The question for PbF2 (Pnma) is this: at which biaxial strain in the (010) plane does its density come to 8.041 g/cm³, within 0.010 g/cm³? Calculations with SevenNet-0 in SevenNet will tell us. Here the choice is limited: a run can be performed at -1, -0.5, 0, +0.5 and +1 %, and at no other setting.

The search opens with a run at 0 %, which gives 8.091 g/cm³. So far the result is too high. Physics tells us that stretching a crystal usually lowers its density, and following that hint we move to +1 %, where the value comes out at 7.991 g/cm³. A straight line through the last two runs reaches the target at about +0.50 %. The nearest available setting is +0.5 %, which gives 8.041 g/cm³. The result therefore lies close enough to the target of 8.041 g/cm³, and we stop after three runs.